Which of 8 crystals of space group Cmmm has a maximum zone-centre phonon frequency without LO shift of 234.6 cm⁻¹, within 10.0 cm⁻¹? We calculate the maximum zone-centre phonon frequency without LO shift with revPBE in SIESTA 5.4.2, one candidate at a time.

The table lists the volume per atom of every candidate, taken from earlier calculations.

| candidate | volume per atom (Å³) |
|---|---|
| HfGeO4 | 11.6 |
| HfSiO4 | 10.5 |
| SiGeO4 | 9.1 |
| GeSnO4 | 11.6 |
| TiW | 16.4 |
| SnSiO4 | 10.5 |
| TiWO4 | 11.2 |
| MgZnF4 | 12.4 |

The choice follows a trend seen in earlier results for crystals of space group Cmmm. Those with a larger volume per atom mostly have a lower maximum zone-centre phonon frequency without LO shift.

The search begins with HfGeO4, whose maximum zone-centre phonon frequency without LO shift is 755.3 cm⁻¹. The result exceeds the target. We move to a larger volume per atom and pick TiW (16.4 Å³), which gives 234.4 cm⁻¹. That is within the tolerance, so this crystal is the one sought. The search stops here.